Task: among 12 crystals that contain gallium, find one with a maximum zone-centre phonon frequency without LO shift of 807.0 cm⁻¹ ± 10.0 cm⁻¹. Each candidate is calculated separately with PBEsol in Quantum ESPRESSO 7.5. Previous calculations provide the mean nearest-neighbour distance for each candidate, shown in the table.

| candidate | structure | mean nearest-neighbour distance (Å) |
|---|---|---|
| Li2GaPd | F-43m | 2.6013 |
| AlGaAsP | R3m | 2.3856 |
| TaGaPt | half-Heusler | 2.5951 |
| HfGaNi2 | Heusler | 2.5979 |
| GaAlAs2 | P3m1 | 2.4528 |
| ScGa3N4 | Pm-3m | 2.1514 |
| ScGaNi2 | Heusler | 2.5788 |
| VGaFe2 | Heusler | 2.4426 |
| AlGaBiP | P3m1 | 2.4630 |
| GaP | R-3m | 2.2869 |
| Ga2O3 | P3_121 | 1.8128 |
| Ga2AsP | P3m1 | 2.3829 |

In earlier results for crystals that contain gallium, mean nearest-neighbour distances and maximum zone-centre phonon frequencies without LO shift mostly move in opposite directions: a larger mean nearest-neighbour distance, a lower maximum zone-centre phonon frequency without LO shift. The selection follows this trend.

We start with AlGaBiP and obtain 363.1 cm⁻¹. The value falls short of the target, so the next candidate has a smaller mean nearest-neighbour distance. Ga2O3, at 1.8128 Å, gives 800.6 cm⁻¹. It meets the target 807.0 cm⁻¹, and the search ends with this crystal.